Which biaxial strain in the (001) plane gives Li2HfO3 (C2/m) a mean nearest-neighbour distance of 1.963 Å? The tolerance is 0.003 Å. Runs with LDA in VASP settle this. The permitted settings are 0, +1, +2 and +3 %. Runs at other settings are not possible.

Run one is at +2 %. It gives 1.983 Å. The value so far is too high. It is known that stretching a crystal usually moves its atoms apart. The next setting is chosen on the side this points to. That setting is +1 %. It gives 1.963 Å. This is close enough to the target. No further runs are needed.